The task was to determine at which biaxial strain in the (100) plane Mg3HgO4 (Cmmm) has a density of 6.744 g/cm³ to within 0.009 g/cm³. I answered it with SCAN runs in VASP. The available settings are limited to -2.25, -1.5, -0.75 and 0 %, and I have no runs at any other value.

I started at -0.75 % and obtained 6.636 g/cm³. So far the result is too low. It is known that stretching a crystal usually lowers its density. On that basis I continued with -2.25 %, which gave 6.749 g/cm³.

The result lies within the tolerance of the target, so no further runs are needed. Interpolating between the runs, exactly 6.744 g/cm³ would be reached at about -2.184 %.